Goal: among 14 films that contain magnesium, find one with an ionisation energy of 7.793 eV (tolerance 0.200 eV). Each candidate is calculated separately in CP2K at the LDA level. The table below gives the band gap of the candidates as found in earlier calculations.

| candidate | crystal structure | film | band gap (eV) |
|---|---|---|---|
| NaMgSb(001) | P4/nmm | 7.6 Å | 1.210 |
| MgF2(001) | rutile | 7.7 Å | 5.816 |
| MgZnSeS(11-20) | P3m1 | 8.1 Å | 2.533 |
| MgSnN2(11-20) | R3m | 6.8 Å | 0.394 |
| MgZnGe3O8(100) | – | 10 Å, Zn at the surface | 3.196 |
| MgSnO3(0001) | R-3 | 18.8 Å | 2.980 |
| MgZn2CdO4(11-20) | P3m1 | 4.9 Å | 1.572 |
| Mg2C(111) | antifluorite | 18.8 Å | 1.177 |
| Mg2ZnSnO4(110) | – | 8 Å, Sn at the surface | 1.837 |
| Mg2ZnGeO4(110) | – | 8 Å, Ge at the surface | 1.984 |
| MgZnO2(110) | – | 8 Å, Zn at the surface | 1.235 |
| Mg2ZnO3(001) | – | 9 Å, Mg at the surface | 1.064 |
| MgSiO3(001) | Pnma | 7.1 Å | 3.442 |
| MgTe(10-10) | NiAs type | 7.2 Å | 1.309 |

Among films that contain magnesium, a larger band gap mostly goes with a higher ionisation energy, according to earlier results. The choice follows this.

1. The first calculation, for MgSnN2(11-20), gives 5.349 eV.
2. The result lies below the target. The next candidate therefore has a larger band gap: MgZnSeS(11-20), at 2.533 eV, which gives 6.205 eV.
3. The result is below target. Next comes MgSiO3(001), whose band gap is larger at 3.442 eV, and it gives 7.111 eV.
4. To bring the value up, MgF2(001) is chosen (band gap 5.816 eV, larger). Result: 7.893 eV.

It meets the target of 7.793 eV. This is the crystal sought.